Target: a mean nearest-neighbour distance of 2.531 Å, within 0.030 Å. The candidates are 14 crystals that contain nickel. Their mean nearest-neighbour distance is calculated one by one with PBE in SIESTA.

The mean atomic mass of every candidate is already known. It is listed below.

| candidate | mean atomic mass (u) |
|---|---|
| Fe2Co3Ni3 (P-4m2) | 58.1 |
| CaNiH3 (cubic perovskite) | 20.4 |
| ZnNi2O4 (Imma) | 35.3 |
| FeNi3Si4 (R3) | 43.0 |
| TiNiPt (Imm2) | 100.5 |
| VNiSiGe (Pm) | 52.6 |
| TiNiWMo (F-43m) | 96.6 |
| NiCu4Ag (Pm) | 70.1 |
| VNiSi4 (R-3m) | 37.0 |
| Ni5AuSn2 (Amm2) | 91.0 |
| Ni4Cu5Sn3 (P3m1) | 75.7 |
| In2NiAu4Sn (Pmm2) | 149.4 |
| Li2NiH4 (I4/mmm) | 10.9 |
| NiS (R3m) | 45.4 |

Earlier results cover crystals that contain nickel. In them, a larger mean nearest-neighbour distance usually accompanies a higher mean atomic mass. That trend guides which candidate comes next.

The opening candidate is FeNi3Si4, with a result of 2.349 Å. That is too low. The next candidate has a higher mean atomic mass. It is Fe2Co3Ni3, with a mean atomic mass of 58.1 u. It gives 2.484 Å. Linear estimate: the target lies at a mean atomic mass of about 63.4 u. Among those left, NiCu4Ag is closest, with 70.1 u. It gives 2.526 Å. It matches the target of 2.531 Å. The search stops after three runs.